I want to know at which strain along [110] under uniaxial stress the density of states near the Fermi level of PdRh (P4/mmm) reaches 1.631 states/eV per atom, within 0.006 states/eV per atom. I answer this with SCAN calculations in VASP 6.6.1. The available runs cover -3.6, -2.4, -1.2 and 0 % and nothing in between.

My first calculation is at -2.4 %. It gives 1.668 states/eV per atom.

That is too high, and one run does not tell me which way to go, so I try 0 % next. It gives 1.592 states/eV per atom.

The linear estimate from the last two points is -1.2 %. I take -1.2 % as the nearest available setting. It gives 1.629 states/eV per atom.

That is within the tolerance, so I ended the search here after three runs.